At which biaxial strain in the (001) plane does SiO2 (P4_12_12) reach a maximum zone-centre phonon frequency without LO shift of 1189.1 cm⁻¹, within 0.8 cm⁻¹? We determine this by PBEsol calculations with VASP. For this question, only the settings 0, +1.2, +2.4 and +3.6 % are open to us in the runs.

We start at 0 % and obtain 1184.5 cm⁻¹. Because the opening run was made at an extreme setting and already gave a value that is too low, the search can only move in one direction. We continue with +2.4 %, which yields 1195.8 cm⁻¹. The last two runs, joined by a straight line, point to roughly +1.0 %. At +1.2 %, the nearest setting available, the result is 1189.7 cm⁻¹. That is close enough to the target, and no further run is needed.